## Longitudinal speed of sound of AlGa3In2As6 (C2) as a function of share of As replaced by P

At which share of As replaced by P does AlGa3In2As6 (C2) reach a longitudinal speed of sound of 4.707 km/s, to within 0.050 km/s? This is settled by PET-MAD-S 1.6+D3(BJ) calculations run in UPET 0.3.1. Available settings for the runs: 16.7, 50, 83.3 and 100 %, and no others.

Run 1, at 100 %, comes out at 5.640 km/s. With the starting run at the edge of the range and its value too high, all remaining candidates lie on one side. Result for 50 %: 5.054 km/s.

Fitting a straight line to the last pair of runs points to about 20 %. At 16.7 %, the nearest setting on offer, the result is 4.732 km/s. Close enough to 4.707 km/s. Done after three runs.